I wanted to find the strain along [010] under uniaxial stress at which Al2GaInP4 (Pm) had a uniaxial stress of 0.659 GPa, to within 0.100 GPa, and ran GFN1-xTB calculations in tblite to find it. I was limited to runs at -1.5, -0.75, +0.75 and +1.5 %, so no intermediate settings were tried.

The first run, at −0.75 %, gave −0.712 GPa. With the result too low, I used the fact that more stretching needs more tensile stress to pick the side of the next step. +1.5 % gave 1.360 GPa. From a linear estimate based on the last two runs, the target lay at about +0.74 %. I used +0.75 %, the nearest setting available, and got 0.694 GPa. That matched the target of 0.659 GPa within the tolerance, so I stopped.